Reaching a set density in TiWAs2 (Imm2) by changing the biaxial strain in the (010) plane

Target: a density of 9.90 g/cm³ for TiWAs2 (Imm2), with a tolerance of 0.01 g/cm³. We vary the biaxial strain in the (010) plane and calculate each case with PBEsol in Quantum ESPRESSO 7.5. The available runs are at -1, -0.5, 0, +0.5 and +1 % only.

At 0 % the result is 9.84 g/cm³. We are too low at the moment. We know that stretching a crystal usually lowers its density. That points to -0.5 %, which gives 9.90 g/cm³. That is within the tolerance, so the search stops here.